Among 13 crystals that contain bismuth, a crystal with a formation energy of -2.2511 eV/atom within 0.0900 eV/atom is sought. The formation energy is calculated for one candidate at a time, with PBEsol in CP2K.

Known values of mean atomic mass for all candidates are given in the following table.

```
candidate     structure  mean atomic mass (u)
Ca6SiBiN2         Fm-3m                  50.6
LaRu2BiO6           R32                  64.6
Sr2TiBiO6         Fm-3m                  52.8
Ca2TiBiO6         Fm-3m                  43.3
Ba4BiSb            Cmmm                 146.7
Rb5Sr2Bi3        I4/mmm                 123.0
YBi2               Cmce                 169.0
Al2BiP              R3m                  73.5
TaVBi2O10          Amm2                  57.8
CaAuBi     half-Heusler                 148.7
CoPdBiAs           Pmm2                 112.3
TaPb2BiO6          C2/m                  90.0
Cu3Bi2            P-3m1                 121.7
```

The choice is guided by earlier results for crystals that contain bismuth, in which a higher mean atomic mass mostly came with a higher formation energy. A value of -0.7240 eV/atom is calculated for the first candidate, CaAuBi. As the last value lies above the target, Al2BiP, with a lower mean atomic mass of 73.5 u, follows. It yields -0.1109 eV/atom. The result for Al2BiP moved away from the target, against the rule of thumb, so the mean atomic mass is not all that counts. The search is continued. A lower mean atomic mass is sought because the last value is too high. The candidate Ca2TiBiO6 (43.3 u) is taken and gives -2.2862 eV/atom. The crystal sought is thereby found, and no further candidates are examined.